## Crystals of space group P-3m1 that contain carbon: finding a match for a target Young's modulus

Goal: find, among 11 crystals of space group P-3m1 that contain carbon, a crystal with a Young's modulus of 108.78 GPa, within 10.00 GPa. We run PET-OMat-S in UPET on one candidate at a time.

For each candidate, the volume per atom is already known from earlier calculations, as shown in the table.

```
candidate  volume per atom (Å³)
TaNbC                      14.1
HfVWC3                     10.6
Hf2NbCN2                   11.7
ZrHf2CN2                   12.1
Ti2VCN2                     9.5
Rb4PdPtC4                  27.2
TiCrAlC                    12.5
Ge3C                       18.0
Ta2WC3                     11.0
TiTaNbC3                   11.0
Cr4Sn2CN                   13.0
```

For crystals of space group P-3m1 that contain carbon, a larger volume per atom has mostly gone with a lower Young's modulus in earlier results, so that's a useful guide here.

Starting with Cr4Sn2CN, the result is 130.23 GPa. Too high. Next is TaNbC, whose volume per atom is larger at 14.1 Å³, and it gives 254.92 GPa. So TaNbC took us further from the target, even though volume per atom said otherwise. Volume per atom is only a rough guide, and the search continues. Since the result is above the target, we pick Ge3C with its larger volume per atom of 18.0 Å³. That gives 109.46 GPa. This crystal fits, and the search ends after three runs.